# Locating the biaxial strain in the (010) plane at which Hf2SiSnO8 (P-1) attains a target density

The aim is to find the biaxial strain in the (010) plane that brings the density of Hf2SiSnO8 (P-1) to 7.868 g/cm³ with a tolerance of 0.009 g/cm³. Calculations are carried out at the PBEsol level in VASP. No settings other than -1, -0.5, 0, +0.5 and +1 % were included in the calculations.

A first run is performed at 0 % and gives 7.889 g/cm³. The present value is too high. Because stretching a crystal usually lowers its density, the appropriate next setting is +0.5 %, and this yields 7.842 g/cm³. The target of 7.868 g/cm³ lies between the results for the adjacent settings 0 % and +0.5 %, yet neither falls within the tolerance. The closer of the two is 0 %, at 7.889 g/cm³, and linear interpolation places the target at approximately +0.22 %.